I look for the biaxial strain in its plane that gives CdPb3O4 (single layer) a minimum direct gap of 1.630 eV, within 0.010 eV. Method: rev-vdW-DF2, run in Quantum ESPRESSO. Runs are possible at 0, +0.8, +1.6 and +2.4 % only.

First run, at 0 %: 1.707 eV. Since the first run sat at an extreme setting and gave too high a value, only one direction is left to search. The next run used +1.6 %. It gave 1.560 eV. The last two points, joined by a straight line, put the target near +0.84 %. Closest available: +0.8 %. It gives 1.630 eV. That is within the tolerance, so I stop here.